Task: find which of 11 crystals that contain aluminium has a volume per atom of 14.37 Å³, within 0.50 Å³. Volume per atom calculated one candidate at a time with r2SCAN in VASP 6.6.1. Mean atomic mass of each candidate, already known:

| candidate | structure | mean atomic mass (u) |
|---|---|---|
| Al5In3Sb8 | P3m1 | 90.84 |
| Al5GaAs6 | Pmm2 | 54.51 |
| Al2Sn | antifluorite | 57.56 |
| Al3In3AsP5 | Cm | 54.60 |
| Al3InP4 | Pm | 39.96 |
| Al6Ni5Rh | P4/mmm | 46.52 |
| Al3Cu | P4/mmm | 36.12 |
| ZrNb3Al2C2 | P3m1 | 55.99 |
| Sc3AlN4 | P4/mmm | 27.23 |
| AlGaCu2Se2S2 | C2 | 55.73 |
| Al3BP4 | Cc | 26.96 |

The choice of candidates relies on earlier results for crystals that contain aluminium, in which a higher mean atomic mass has mostly come with a larger volume per atom.

Began with Sc3AlN4, which gives 10.79 Å³. To bring the result up, Al3Cu is calculated next, with a higher mean atomic mass of 36.12 u. It gives 14.55 Å³. Accepted as the crystal looked for. Total: two runs.